Among 15 crystals that contain oxygen, which one has a transverse speed of sound of 2.1 km/s, within 0.1 km/s? I find out with MACE-MPA-0 calculations in MACE, one crystal at a time. From earlier calculations I already know the volume per atom of every candidate:

```
candidate     structure  volume per atom (Å³)
Si3Sn9O16          C222                14.907
AlGaAg2O4         P-3m1                12.016
SrCaZr2O6          Pmm2                14.897
ZrHfPb2O6        P4/mmm                14.636
Zn5BeO6            P31m                11.353
IrMoO5             Amm2                13.621
Ga6O               R-3m                21.234
TlSn2SbO6          Amm2                14.459
Sc2Si2O7           C2/m                11.869
AlGa2InO6         P-3m1                11.024
ScAlO3               R3                10.262
Y2Si2O7          P2_1/c                13.315
Li4TaV2BiO12         R3                10.594
TiNbPb2O6          P4mm                13.808
ZrSiSn2O8          C2/m                11.493
```

Among crystals that contain oxygen, earlier results show that a larger volume per atom mostly comes with a lower transverse speed of sound. So I use the volume per atom to decide which candidate to try.

Starting with Li4TaV2BiO12, I find 3.0 km/s. Since the value is too high, I move to Y2Si2O7, whose volume per atom is larger at 13.315 Å³. The result is 3.9 km/s. With Y2Si2O7 I am further from the target than before, against the rule of thumb. Volume per atom is not all that matters here, and I keep searching. Since the value is too high, I move to Ga6O, whose volume per atom is larger at 21.234 Å³. The result is 2.1 km/s. This is the crystal I was after, which ends the search.